**The shear modulus of crystals of four elements: looking for a target value**

Which of 13 crystals of four elements has a shear modulus of 90 GPa, within 4 GPa? To find out, the shear modulus was calculated for one candidate after another with PET-OMat-S in UPET.

The table below lists the mean nearest-neighbour distance of each candidate, taken from earlier calculations.

<table>
<tr><th>candidate</th><th>mean nearest-neighbour distance (Å)</th></tr>
<tr><td>TiCrCN (R3m)</td><td>2.06</td></tr>
<tr><td>Cs2SnPCl (P-6m2)</td><td>3.15</td></tr>
<tr><td>TiNbAl2Co4 (R-3m)</td><td>2.53</td></tr>
<tr><td>Hf2TiNbO8 (Pmmm)</td><td>2.04</td></tr>
<tr><td>In2AgAuPd2 (P-6m2)</td><td>2.76</td></tr>
<tr><td>Nb2Mo2Se5S (Pm)</td><td>2.54</td></tr>
<tr><td>GaInCo6N2 (P4/mmm)</td><td>2.05</td></tr>
<tr><td>TiNbVN3 (P3m1)</td><td>2.13</td></tr>
<tr><td>AlGa2BN4 (R3m)</td><td>1.79</td></tr>
<tr><td>Sr2MnFeO6 (Fm-3m)</td><td>2.10</td></tr>
<tr><td>GaBPN (P3m1)</td><td>1.79</td></tr>
<tr><td>PdPt3Si2Ge2 (P1)</td><td>2.47</td></tr>
<tr><td>Al2InBAs4 (P3m1)</td><td>2.37</td></tr>
</table>

The choice of candidates was guided by earlier results for crystals of four elements, in which a larger mean nearest-neighbour distance is mostly accompanied by a lower shear modulus.

First, GaBPN was calculated, and the result is 113 GPa.

As this is too high, a crystal with a larger mean nearest-neighbour distance was needed, and Hf2TiNbO8, at 2.04 Å, gives 92 GPa.

Since this is within the tolerance, the search ended here with the crystal that was being looked for, having needed two runs.